# Locating a wanted net spin moment per atom among films that contain nickel

The task is to find which of 8 films that contain nickel has a net spin moment per atom of 0.48 μB, to within 0.05 μB. Calculations with LDA in the unnamed code give the net spin moment per atom of one candidate at a time.

The table below collects the mean nearest-neighbour distance of every candidate, taken from earlier calculations.

| candidate | crystal structure | film | mean nearest-neighbour distance (Å) |
|---|---|---|---|
| Co2Ni2Pd(110) | I4mm | 7.1 Å | 2.3643 |
| Li2FeNiO4(100) | I-4m2 | 3.9 Å | 1.8590 |
| FeCoNi(010) | Imm2 | 5.2 Å | 2.4004 |
| Co2NiPt3(11-20) | – | 8 Å, Ni at the surface | 2.5062 |
| Fe3CoNiPt(11-20) | P3m1 | 7.9 Å | 2.3508 |
| MnNiS2(10-10) | R-3m | 4.8 Å | 2.1369 |
| CdNiO2(11-20) | P3m1 | 6.5 Å | 1.8969 |
| Cd3NiO4(10-10) | – | 12 Å, Ni at the surface | 2.0206 |

Earlier results for films that contain nickel show that those with a larger mean nearest-neighbour distance mostly have a larger net spin moment per atom, and this guides the choice of the next candidate.

For the first candidate, FeCoNi(010), the calculation gives 1.69 μB. The value lies above the target, and CdNiO2(11-20), with a smaller mean nearest-neighbour distance of 1.8969 Å, comes next. The calculation yields 0.48 μB. This crystal fits the target of 0.48 μB, and the search concludes after two runs in total.